**A wanted mean nearest-neighbour distance among crystals that contain gallium: work so far**

Among 9 crystals that contain gallium, I am looking for one with a mean nearest-neighbour distance of 2.520 Å, within 0.020 Å. I calculate the mean nearest-neighbour distance one candidate at a time with PET-OMat-S in UPET 0.3.1. Here is the mean atomic mass of every candidate, known in advance.

| candidate | structure | mean atomic mass (u) |
|---|---|---|
| GaIn2P3 | Cmc2_1 | 65.38 |
| GaB2Sb2As | Imm2 | 68.30 |
| AlGa3SbAs2P | Cm | 67.34 |
| SrZnGaPt | R3m | 104.45 |
| Mn2Al2GaSi | P4mm | 43.61 |
| GaAuSe2 | P-3m1 | 106.16 |
| Al4Ga4PN7 | Cm | 32.24 |
| AlGaIn2As3P | Cm | 72.76 |
| AlGa3In2As6 | Cm | 76.28 |

Earlier results for crystals that contain gallium indicate that the mean nearest-neighbour distance tends to be larger when the mean atomic mass is higher, so I chose candidates with this in mind.

I started with SrZnGaPt. Its mean nearest-neighbour distance comes out as 2.739 Å.

Above target, so the next candidate is AlGa3In2As6, with a lower mean atomic mass of 76.28 u. It gives 2.519 Å.

With this result, I have found the crystal I was looking for, after two runs.